This search covered 11 crystals of two elements and sought a minimum direct gap of 1.80 eV, within 0.20 eV. Each candidate was calculated individually with HSE06@PBE using GPAW. The geometries were taken from an earlier relaxation with r2SCAN+D3(BJ). For all candidates, the mean atomic mass was available beforehand and is listed below.

```
candidate        mean atomic mass (u)
HO (P4_12_12)                    8.50
In2Se3 (Pnma)                   93.31
SnI4 (P-43m)                   125.26
P2O3 (Fd-3m)                    21.99
BeI2 (Ibam)                     87.60
H2O (C222_1)                     6.00
HgCl (I4/mmm)                  118.02
TeCl (C2/m)                     81.53
GeBr4 (P2_1/c)                  78.45
InTe (P6_3/mmc)                121.21
ZrI4 (P2/c)                    119.76
```

Candidates were chosen according to earlier findings for crystals of two elements, in which a higher mean atomic mass mostly accompanied a smaller minimum direct gap. The calculation for InTe, the first candidate, yielded 0.94 eV. To raise the result, we selected In2Se3, whose mean atomic mass of 93.31 u was lower, and obtained 1.64 eV. This crystal was accordingly the one sought, and no further candidates were examined after two runs.